This search covers 13 crystals that contain magnesium. The goal is a volume per atom of 23.70 Å³ within 0.80 Å³, and we calculate candidates one at a time using PBEsol in VASP 6.6.1.

For every candidate, the mean atomic mass is known in advance. Here they are:

```
candidate,structure,mean atomic mass (u)
Li2MgZnH6,Fm-3m,10.96
Mg7Pd3,Im-3m,48.94
MgV2ZnO6,Amm2,28.76
MgPt,P2_13,109.69
SrMgSe2,P4/mmm,67.47
MgBeHg2Te4,P3m1,118.11
Mg4Au3Rh,Im-3m,98.88
MgAg2GeTeS3,Cc,67.06
Mg3ZnF8,Cmmm,24.19
MgAg2SnTe4,I-42m,108.64
Mg2CuAuSi2,F222,60.88
MgCdNiO3,Cmcm,40.57
MgZnSi2Sb4,I-4,79.11
```

Among crystals that contain magnesium, a higher mean atomic mass has mostly gone with a larger volume per atom in earlier results. We use that to guide the choice. First up is Mg7Pd3, with a volume per atom of 19.73 Å³. That is too low, so a crystal with a higher mean atomic mass is next: SrMgSe2, whose mean atomic mass is 67.47 u. It gives 25.72 Å³. Drawing a straight line through the last two points, the target should sit at a mean atomic mass near 61.22 u. The closest remaining candidate is Mg2CuAuSi2 at 60.88 u, which gives 16.28 Å³. A straight line through the last two results puts the target at a mean atomic mass of about 66.06 u. Of the candidates left, MgAg2GeTeS3 comes nearest (67.06 u), and it gives 23.42 Å³. That matches the target of 23.70 Å³, and the search ends after four runs.